We have 8 crystals that contain zinc. We want one with a formation energy of -0.4820 eV/atom, give or take 0.0200 eV/atom. Each candidate is calculated in turn, using PET-OMAD-S in UPET. Earlier calculations give the mean nearest-neighbour distance of each candidate. They are listed below.

```
candidate	structure	mean nearest-neighbour distance (Å)
ZnPbSe2	R-3m	2.76
Ta3ZnMo3Ge	R3	2.57
MgZn	CsCl type	2.82
ZnCd3TeSe2S	Amm2	2.55
Zn3TeSeS	Imm2	2.43
Zn3HgS4	P3m1	2.34
Mg3Zn4Se5S2	R3m	2.43
Zn2Pb2TeSe3	Pm	2.57
```

Among crystals that contain zinc, a larger mean nearest-neighbour distance mostly goes with a higher formation energy. This guides our choice.

1. We start with Zn3TeSeS. The result is -0.5979 eV/atom.
2. Since the value is too low, a crystal with a larger mean nearest-neighbour distance is chosen next. This is ZnCd3TeSe2S, with 2.55 Å, and it gives -0.4959 eV/atom.

This crystal meets the target, -0.4820 eV/atom, and we stop after two runs.